# Search among crystals of space group Cmcm for a given bulk modulus

Which of 8 crystals of space group Cmcm has a bulk modulus of 87.4 GPa, within 4.0 GPa? The bulk modulus is calculated with r2SCAN+rVV10 in the unnamed code, one candidate at a time.

Candidates and their mean nearest-neighbour distance, known from earlier calculations:

| candidate | mean nearest-neighbour distance (Å) |
|---|---|
| ZrTe5 | 2.884 |
| HfTe5 | 2.879 |
| SnPbO3 | 2.157 |
| Si | 2.338 |
| SiPbO3 | 1.943 |
| PbGeO3 | 2.032 |
| WSe3 | 2.382 |
| MoSe3 | 2.387 |

Earlier results show a pattern for crystals of space group Cmcm. Those with a larger mean nearest-neighbour distance mostly have a lower bulk modulus, which guides the next pick.

Calculated first, MoSe3 has a bulk modulus of 39.6 GPa. Too low, so next is PbGeO3, with its smaller mean nearest-neighbour distance (2.032 Å). It comes out at 123.1 GPa. A linear estimate gives a mean nearest-neighbour distance of about 2.184 Å. The closest remaining candidate is SnPbO3, at 2.157 Å, with 105.7 GPa. The last two results, on a straight line, call for a mean nearest-neighbour distance near 2.288 Å. Si comes closest with 2.338 Å and gives 85.9 GPa. This is the crystal that was sought, and the search ends.